This part of the data set records a search for the thickness of a film with (010) faces that brings the minimum direct gap of Li2AgCl3 (Immm) to 3.23 eV, to within 0.02 eV, using calculations with PBE in GPAW. The crystal structures used here had already been relaxed with PBEsol before these calculations were run. The settings available for runs are 5.2, 7.9, 10.5 and 13.1 Å, and each run uses exactly one of them.

Starting at 13.1 Å, the value obtained is 2.89 eV. The search began at one end of the settings, where the result turned out too low. Only one direction was left open after that, and the following run, at 7.9 Å, gave 3.16 eV.

The previous step was in the right direction but too small. A run further on, at 5.2 Å, returns 3.24 eV. This meets the target of 3.23 eV within the tolerance, and the search stopped after three runs in total.

The runs described above are summarised in the table that follows, listed in the order in which they were run.

| thickness (Å) | minimum direct gap (eV) |
|---|---|
| 13.1 | 2.89 |
| 7.9 | 3.16 |
| 5.2 | 3.24 |